My aim was to find a crystal among 12 crystals of two elements with a bulk modulus of 145.5 GPa, allowing a deviation of 7.0 GPa. Each candidate was calculated separately with PET-MAD-S 1.6 in UPET. The following table shows the volume per atom of the candidates, as known from earlier calculations.

| candidate | structure | volume per atom (Å³) |
|---|---|---|
| Si5Sn3 | P-43m | 25.3 |
| GaSi11 | Cm | 15.5 |
| LiF | rock salt | 8.0 |
| AuPb4 | Ccce | 29.6 |
| TiMo3 | P4/mmm | 15.8 |
| HfO2 | rutile | 12.5 |
| Si5C7 | C2 | 9.7 |
| GeS | rock salt | 19.9 |
| CaBi3 | Cu3Au type | 30.6 |
| RuSe2 | Pnnm | 18.4 |
| SrSi2 | P4_332 | 23.2 |
| TaW6 | I4/mmm | 16.2 |

I chose the next candidate based on earlier results for crystals of two elements, where a larger volume per atom usually comes with a lower bulk modulus.

The search started with AuPb4, whose bulk modulus turned out to be 43.0 GPa. Since the result was below the target, I moved to a smaller volume per atom and tried RuSe2 (18.4 Å³), which gave 135.6 GPa. Using the last two results for a linear estimate, I expected the target at a volume per atom of about 17.2 Å³. Among the remaining crystals, TaW6 with 16.2 Å³ was the nearest, and its result was 219.2 GPa. In the end, the search gave no crystal in the range I needed. My results and the search rule placed the wanted volume per atom between 16.2 Å³ and 18.4 Å³, and none of the candidates still open to me has a value there. The nearest result I obtained belongs to RuSe2, with 135.6 GPa.